The aim here is to find the strain along [100] under uniaxial stress at which ZnCdW2O8 (P2) has a uniaxial stress of -0.99 GPa, within 0.20 GPa. The calculations use r2SCAN in VASP. We only have calculations at -1.6, -0.8, +0.8 and +1.6 %, so those are the settings to choose from.

Starting at +0.8 %, we get 1.10 GPa. So far the result is too high. We know that more stretching needs more tensile stress, so the search moves to -1.6 %. That run gives -2.22 GPa. Drawing a straight line through the last two results puts the target near -0.71 %. The nearest setting we can use is -0.8 %, with a result of -1.11 GPa. This is close enough to the target of -0.99 GPa, and the search ends after three runs.

To keep track, the runs above are listed again in the table, in the same order in which they were made.

```
strain (%)  uniaxial stress (GPa)
0.8                          1.10
-1.6                        -2.22
-0.8                        -1.11
```